The density of NbWMo2Ge8 (Pmmm) as a function of strain along [100] under uniaxial stress

We look for the strain along [100] under uniaxial stress that brings the density of NbWMo2Ge8 (Pmmm) to 9.535 g/cm³, to within 0.009 g/cm³, calculating with PBEsol in GPAW. Calculations were possible only at -1, 0, +1 and +2 %.

Our first run is at 0 %, and it comes out at 9.606 g/cm³. The value so far is too high. Since stretching a crystal usually lowers its density, the next setting should lie on the side that corrects this, so we try +1 %, which gives 9.564 g/cm³. A linear estimate from the last two runs puts the target near +1.7 %, so we run at +2 %, the closest setting available, and get 9.520 g/cm³. Between the neighbouring settings +1 % and +2 %, the result passes from one side of 9.535 g/cm³ to the other, yet neither value is within the tolerance. We therefore keep +2 %, which gives 9.520 g/cm³. A straight line through the two results suggests that the target would be met at about +1.7 %.